A target minimum direct gap among crystals of three elements

Which of 10 crystals of three elements has a minimum direct gap of 0.806 eV, within 0.090 eV? The minimum direct gap is calculated for one candidate at a time, with LDA in VASP 6.6.1. Earlier calculations provide the volume per atom of all candidates. They are collected in the table below.

| candidate | structure | volume per atom (Å³) |
|---|---|---|
| ScAl5N6 | R3 | 10.77 |
| BaMg2Bi2 | P-3m1 | 32.51 |
| Mg2PtO4 | Imma | 10.76 |
| Al3GaSb4 | P-4m2 | 28.56 |
| CdCu2O4 | I4_1/amd | 11.59 |
| Ga3AlN4 | Cm | 10.89 |
| Sn2Bi2O7 | Fd-3m | 13.35 |
| NaIO4 | I4_1/a | 12.77 |
| SiPbS4 | P-4m2 | 22.39 |
| ZnSnP2 | I-42d | 21.79 |

Earlier results for crystals of three elements suggest a rule. A larger volume per atom mostly comes with a smaller minimum direct gap. Candidates were chosen with this in mind.

1. The search begins with ScAl5N6, which gives 4.110 eV.
2. The value is too high. The search moves to a larger volume per atom. BaMg2Bi2, with 32.51 Å³, gives 0.618 eV.
3. This falls short of the target. Al3GaSb4 is chosen next, since its volume per atom of 28.56 Å³ is smaller. The result is 0.845 eV.

This crystal is therefore the one sought.